# Which of the crystals of space group Cmcm has the wanted band gap?

We search 12 crystals of space group Cmcm for a band gap of 3.110 eV, within 0.300 eV, calculating one candidate at a time with AM05 in Quantum ESPRESSO. All structures here are relaxed beforehand with PBEsol.

Our starting point is the mean atomic mass of each candidate, listed below.

| candidate | mean atomic mass (u) |
|---|---|
| K2AgP | 54.26 |
| NaBBr4 | 58.90 |
| VInO4 | 38.29 |
| NaBF4 | 18.30 |
| MgCdHF3 | 32.45 |
| NaBH4 | 6.31 |
| K2AuP | 76.53 |
| TaInO4 | 59.96 |
| CoHSe2 | 54.47 |
| SrNbO3 | 45.70 |
| NaBCl4 | 29.27 |
| FeHSe2 | 53.70 |

For crystals of space group Cmcm, earlier results link a higher mean atomic mass to a smaller band gap in most cases. We let this steer the search.

1. We begin the search with NaBF4 and obtain 8.171 eV.
2. The value is too high. Next comes CoHSe2, whose mean atomic mass of 54.47 u is higher, and it gives 0.000 eV.
3. Linear estimate: a mean atomic mass of about 40.70 u. Among the remaining crystals, VInO4 (38.29 u) comes nearest, and its result is 3.176 eV.

This crystal meets the requirement, and we end the search.